This brief records a search among 8 crystals of space group P4/mmm that contain nitrogen for an elastic constant C33 of 476.71 GPa (tolerance 10.00 GPa). Each candidate is calculated in turn with UPET at the PET-OMat-S level. Previous calculations give the following formation energies for the candidates.

```
candidate  formation energy (eV/atom)
ScAl2GaN4                      -1.035
HfVCN                          -0.958
Cd2Cu2N                         0.351
Mg6SbPN2                       -0.679
Ca6SbPN2                       -1.078
CeHfN2                         -1.553
Sr6SbPN2                       -0.872
TiCrN2                         -1.102
```

In earlier results for crystals of space group P4/mmm that contain nitrogen, the formation energy and the elastic constant C33 mostly move in opposite directions, so that a higher formation energy tends to accompany a lower elastic constant C33. This informs the choice of candidate. The first candidate is ScAl2GaN4, with an elastic constant C33 of 369.48 GPa. The value lies below the target. Moving to a lower formation energy, the next choice is TiCrN2 (formation energy: -1.102 eV/atom), with the result 480.09 GPa. Since the value is sufficiently close to the target of 476.71 GPa, this is the crystal that was being looked for. The search required two runs.